We seek the strain along [100] under uniaxial stress for which the mean nearest-neighbour distance of Si2Ge (C2/m) equals 2.376 Å within 0.001 Å. The calculations are done with SevenNet-l3i5 using SevenNet 0.13.0. The set of possible settings was limited to -3, -1.5, 0, +1.5 and +3 %.

A first calculation at 0 % returns 2.386 Å. The result so far is too high. It is known that stretching a crystal usually moves its atoms apart. The next run therefore uses -1.5 %. It gives 2.381 Å. Fitting a straight line to the last two runs points to about -3.0 %. We take -3 % as the nearest option. The result is 2.376 Å. This value meets the target of 2.376 Å within the tolerance. The search is complete.